The aim is to find the thickness of a film with (100) faces at which the electron affinity of Zn2CdSeS2 (I-4m2) reaches 3.674 eV, within 0.020 eV. Calculations with r2SCAN in VASP are used to answer this. Runs can be carried out at 4, 5.9, 7.9 and 9.9 Å, and at no other settings.

For the first run, at 9.9 Å, the value obtained is 3.838 eV. Because the opening run at the extreme end of the range already produced a value above the target, the search could move in one direction only. At 5.9 Å the result was 3.673 eV. That value is acceptable, and the search is complete.